The aim of this search is a formation energy of -0.9063 eV/atom within 0.0900 eV/atom among 13 crystals that contain cadmium. The formation energy of each candidate was calculated individually with PBEsol in GPAW. The mean atomic mass of each candidate is already known and is listed in the following table.

```
candidate     structure  mean atomic mass (u)
MgCd4HgSe3S3         Cm                  84.0
CdSnS3              R32                  65.5
Li2CdSi         Heusler                  38.6
TiVCd3Cu3          P4mm                  78.3
CdSnAsN             R3m                  80.0
MnCd2Re5Ge4        Cmmm                 125.1
Mg5Cd3S8           P222                  44.7
ScAl3Cd2O8         R-3m                  34.2
ZnCd3Te2S2         Cmm2                  90.2
Cd2BiCl             R3m                 117.3
LiIn2Cd           F-43m                  87.2
VCdO3              Cmcm                  42.3
Cd2HgTe2Se         P3m1                 126.6
```

I picked the next candidate using a trend seen in earlier results for crystals that contain cadmium, where those with a higher mean atomic mass mostly also have a higher formation energy.

Starting with CdSnAsN, I obtain 0.3361 eV/atom.

The value is above the target. Moving to a lower mean atomic mass, I calculated ScAl3Cd2O8, whose mean atomic mass is 34.2 u, and found -2.5757 eV/atom.

From a linear estimate based on the last two results, the target corresponds to a mean atomic mass near 60.5 u. The closest remaining candidate is CdSnS3, with 65.5 u. Its result is -0.4502 eV/atom.

To bring the result down, I turned to VCdO3, which has a lower mean atomic mass of 42.3 u. Its result is -1.8338 eV/atom.

Because this is too low, I picked Mg5Cd3S8 next, with a higher mean atomic mass (44.7 u). The calculation yields -1.1299 eV/atom.

The closest value I obtained was -1.1299 eV/atom, for Mg5Cd3S8. Taken together with the rule used to guide the search, the results so far place the mean atomic mass of the wanted crystal between 44.7 u and 65.5 u. Because none of the remaining untried candidates lies in that window, the search ends here without a match.